**Search for the strain along [100] under uniaxial stress that gives Ba2HfTiO6 (P4/mmm) a target mean nearest-neighbour distance**

At which strain along [100] under uniaxial stress does Ba2HfTiO6 (P4/mmm) have a mean nearest-neighbour distance of 2.1714 Å? A deviation of up to 0.0001 Å is accepted. The search uses PET-MAD-S 1.6+D3(BJ) calculations run in UPET. Only the settings -1.6, -0.8, 0, +0.8 and +1.6 % are available for runs.

At 0 %, the first run gives 2.1711 Å.

Status: the value is too low. Known relation: stretching a crystal usually moves its atoms apart. Next setting: +1.6 %. Result: 2.1714 Å.

The target of 2.1714 Å is met within the tolerance. The search stops here.